Target transverse speed of sound among crystals of four elements

We screen 10 crystals of four elements for a transverse speed of sound of 1.4 km/s, within 0.1 km/s, calculating one candidate after another with SevenNet-l3i5+D3(BJ) in SevenNet 0.13.0. From earlier calculations, the candidates have the following volumes per atom.

| candidate | structure | volume per atom (Å³) |
|---|---|---|
| Cd4SiGeO8 | P2/m | 11.444 |
| Ba2SrZr3O9 | P4/mmm | 14.949 |
| ScNbPb2O6 | Amm2 | 14.047 |
| AlIn3P2O10 | P1 | 12.631 |
| Hg3Sb2S2Cl8 | C2/m | 26.460 |
| TaBi2AsO8 | P2/c | 15.089 |
| Mg2TiGeO6 | R3 | 10.098 |
| Be2InN2Cl | P-6m2 | 10.873 |
| Sc2AlInO6 | P-6m2 | 11.809 |
| MgZnSi2O6 | Pmc2_1 | 8.316 |

For crystals of four elements, earlier results show that a larger volume per atom mostly goes with a lower transverse speed of sound, and the choice of candidates follows this. We start with ScNbPb2O6, which gives 2.4 km/s. The value is above the target. A candidate with a larger volume per atom, Ba2SrZr3O9 at 14.949 Å³, gives 3.9 km/s. The result for Ba2SrZr3O9 runs against the rule of thumb and away from the target, showing that more than the volume per atom counts. The search goes on. To lower the result, Hg3Sb2S2Cl8 is chosen for its larger volume per atom of 26.460 Å³. It gives 1.4 km/s. This is within tolerance of the target, 1.4 km/s, so this crystal is the one sought. The search took three runs.